We want to find the biaxial strain in the (0001) plane at which AlCuAsCl (R3m) has a volume per atom of 22.0 Å³, allowing a tolerance of 0.1 Å³. The calculations use PET-OMat-S in UPET. Only the settings -2.4, -1.2, 0, +1.2 and +2.4 % were available for the runs.

The first run, at 0 %, gives 22.4 Å³. Because stretching a crystal usually gives it more volume, a result that is too high tells us which side of the range to try next. We therefore choose -2.4 % and obtain 21.7 Å³. A straight line through the last two runs reaches the target at about -1.4 %. The nearest available setting is -1.2 %, which gives 22.0 Å³. This is within the tolerance of the target, so the search ends here.